Which of the crystals of three elements has the elastic constant C11 we are after?

The search is for one of 10 crystals of three elements with an elastic constant C11 of 93.6 GPa, give or take 10.0 GPa. Each candidate is calculated in turn with PET-OMat-S in UPET. Earlier calculations already give the volume per atom of each candidate, as listed below.

```
candidate  structure  volume per atom (Å³)
TiRu2Mo       P4/mmm                14.722
VBO3            R-3c                 9.401
GaB5P6          P31m                13.026
AlNi2W       Heusler                12.873
TaW6Mo          R-3m                16.330
MnGaCo2      Heusler                11.518
Zr3Hf2Al         R32                21.819
Re3SnC         Pm-3m                14.395
K2ReI6         Fm-3m                42.389
MgSiP2         I-42d                21.176
```

Previous results give us a rule of thumb for crystals of three elements. When their volume per atom is larger, their elastic constant C11 is mostly lower, and this guides the choice.

We start with Re3SnC, which comes out at 472.9 GPa. The value lies above the target. A crystal with a larger volume per atom should help, so K2ReI6 (42.389 Å³) is next, giving 13.4 GPa. That falls short of the target, which points to a smaller volume per atom. The choice is Zr3Hf2Al, with a volume per atom of 21.819 Å³, and it comes out at 129.3 GPa. After three runs, the search comes up empty. Going by the results so far and the rule that guided the search, the crystal we want should have a volume per atom between 21.819 Å³ and 42.389 Å³, yet none of the remaining candidates falls in that window. The closest result was that of Zr3Hf2Al, at 129.3 GPa.